### Selecting from crystals that contain silicon by Young's modulus

This search identifies, among 11 crystals that contain silicon, a crystal whose Young's modulus equals 71.9 GPa within 9.0 GPa, calculating one candidate at a time (r2SCAN, the unnamed code). Previously calculated volumes per atom of the candidates are given below.

\begin{tabular}{lr}
\hline
candidate & volume per atom (Å³) \\
\hline
HfTiSi4 (F222) & 15.0 \\
La2Si3N4O3 (P-42\_1m) & 13.0 \\
ZrSiN2O (P2\_1) & 15.7 \\
SiSn7 (P3m1) & 33.2 \\
MgSiAs2 (I-42d) & 23.4 \\
Cu2SiSnP4 (I-4) & 19.3 \\
Si3N4 (P6\_3/m) & 10.4 \\
SrSi2 (CdI2 type) & 23.5 \\
NiPtSi2 (Pmn2\_1) & 13.6 \\
ZrHfSi2O8 (I-4m2) & 10.9 \\
ZnCu2SiSe4 (I-4) & 21.1 \\
\hline
\end{tabular}

Earlier results show that crystals that contain silicon with a larger volume per atom mostly have a lower Young's modulus. The selection follows this trend.

The first candidate, ZrSiN2O, gives 103.6 GPa. Since the value lies above the target, we turn to Cu2SiSnP4, whose volume per atom is larger at 19.3 Å³. It gives 66.9 GPa. This crystal is the one sought, and the search ends.